### Tuning the transverse strain of TiNbN2 (P4/mmm) by strain along [001] under uniaxial stress

The transverse strain of TiNbN2 (P4/mmm) is to reach 0.21 %, within 0.03 %, by a suitable choice of strain along [001] under uniaxial stress. Calculations with PBEsol in Quantum ESPRESSO find it. We may compute the crystal at -1.6, -0.8, +0.8 and +1.6 % and at no other setting.

Run 1, at -1.6 %, gives 0.28 %. So far the result is too high, and a crystal that is stretched in one direction usually shrinks across it. This points to +0.8 %, which gives -0.14 %. The target lies between the results at -1.6 % and +0.8 %, so -0.8 %, between the two, comes next. It gives 0.15 %. The search ends without a match: -1.6 % and -0.8 % are neighbouring settings whose results bracket 0.21 %, yet both miss the tolerance. Closest is -0.8 % (0.15 %). Linear interpolation places 0.21 % at about -1.17 %.